Selection of crystals that contain tin by longitudinal speed of sound

For 14 crystals that contain tin, the longitudinal speed of sound is calculated successively with PET-OMat-S+D3(BJ) in UPET until one is found with a value of 4.57 km/s, within 0.20 km/s.

Each candidate's mean atomic mass has been determined previously and is shown below.

| candidate | structure | mean atomic mass (u) |
|---|---|---|
| SiGeSnN4 | Pm | 39.4 |
| Ga2CdSnAs4 | I-42m | 83.8 |
| Cd4SnS6 | Cc | 69.2 |
| Mg3Si2SnN6 | P31m | 27.7 |
| Ge2SnN4 | P2_1/m | 45.7 |
| TiSi8SnC10 | R3m | 25.6 |
| MgSnN2 | R-3m | 42.8 |
| Si3Ge6Sn5 | R3m | 79.5 |
| Cd2GeSnAsP3 | P1 | 73.0 |
| Ge3Sn3N8 | R3 | 49.0 |
| Li2CdSnS4 | I-42m | 46.7 |
| SiSn3C4 | P-43m | 54.0 |
| SnO2 | Pbcn | 50.2 |
| Mg2GeSnN4 | Pc | 37.0 |

Prior results for crystals that contain tin suggest that the longitudinal speed of sound is mostly lower where the mean atomic mass is higher, and the search makes use of this relation.

The search begins with TiSi8SnC10, for which the calculation gives 9.79 km/s.

As the result is too high, Si3Ge6Sn5 is chosen next, its mean atomic mass of 79.5 u being higher. It produces 4.36 km/s.

A linear estimate from the last two results puts the target near a mean atomic mass of 77.4 u. Of the candidates still available, Cd2GeSnAsP3, at 73.0 u, is closest, and its calculation yields 4.57 km/s.

The value lies within the tolerance of the target, and the crystal sought has been identified after three runs.